# Setting the minimum direct gap of Sb2Se3 (Pnma) through the choice of biaxial strain in the (100) plane

For Sb2Se3 (Pnma), the biaxial strain in the (100) plane giving a minimum direct gap of 0.88 eV within 0.01 eV is located with optB88-vdW calculations in VASP. The calculations use structures previously relaxed with HSE06+D3. Computations were restricted to -3, -2, -1 and 0 %.

The calculation at 0 % comes first and gives 0.90 eV.
The first run used an extreme setting and gave a value above the target, so only settings on one side remain. The next is -2 %, which gives 0.85 eV.
A linear estimate from the last two runs puts the target at about -0.8 %. The nearest setting available is -1 %, which gives 0.88 eV.
The target is met at -1 %, with 0.88 eV, after three runs.